Here is how I searched the 11 crystals that contain caesium for one with a mean nearest-neighbour distance of 2.193 Å, to within 0.040 Å. Each mean nearest-neighbour distance was calculated separately with r2SCAN in VASP.

The table below lists the mean atomic mass of each candidate, which was already known.

\begin{tabular}{lrr}
\hline
candidate & structure & mean atomic mass (u) \\
\hline
Cs2RbBiH6 & Fm-3m & 57 \\
Cs2AgBiI2Br4 & I4/mmm & 116 \\
CsCuS2 & Cmcm & 65 \\
CsLaTa2O6 & Fm-3m & 73 \\
Cs8TeSeS2 & C2/m & 111 \\
CsRbPdBr3Cl3 & C2 & 75 \\
CsRb2KZr2F12 & P3m1 & 42 \\
CsNbSe3 & cubic perovskite & 93 \\
Cs2TeICl5 & I4mm & 78 \\
Cs2NaBiCl6 & Fm-3m & 71 \\
CsZn4As3 & P4/mmm & 77 \\
\hline
\end{tabular}

For crystals that contain caesium, earlier results show the mean atomic mass and mean nearest-neighbour distance mostly rise together: where the mean atomic mass is higher, the mean nearest-neighbour distance is mostly larger as well. That guided the choice.

The search began with Cs2AgBiI2Br4, at 3.109 Å. Being too high, the result pointed to a crystal with a lower mean atomic mass. That was CsCuS2, at 65 u, with a result of 2.532 Å. To bring the value down, the next candidate needed a lower mean atomic mass, so I took CsRb2KZr2F12 (42 u), which gave 2.213 Å. That matches 2.193 Å, so this crystal is the one the search was after.